# Finding the strain along [001] under uniaxial stress at which MgGeO3 (Pnma) reaches a target band gap

At which strain along [001] under uniaxial stress does the band gap of MgGeO3 (Pnma) reach 2.43 eV, within 0.02 eV? We answer this with PBE+D3 calculations in CP2K. We can only run the calculation at -3, -1.5, 0, +1.5 and +3 %. No other settings are available.

We start at 0 %. The result is 2.54 eV.

The value is too high. We do not yet know the direction, so a second run is made at +1.5 %. The result is 2.43 eV.

The value matches 2.43 eV within the tolerance, and no further run is needed.